# Density of Cd2SbBr (P3m1) as a function of pressure

Calculations with PBE+D3(BJ) in VASP are used to find the pressure at which the density of Cd2SbBr (P3m1) comes to 6.18 g/cm³, allowing a deviation of 0.06 g/cm³. Calculations can be performed only at the following settings: 0, 2, 4 and 8 GPa.

A first calculation at 0 GPa yields 5.87 g/cm³. At this stage the result is too low. It is known that pressure raises the density, and the search therefore moves to 2 GPa, where the value is 6.20 g/cm³.

This value lies within the tolerance, so no further runs are needed. Exactly 6.18 g/cm³ would, on interpolation between the runs, correspond to a setting of about 1.88 GPa.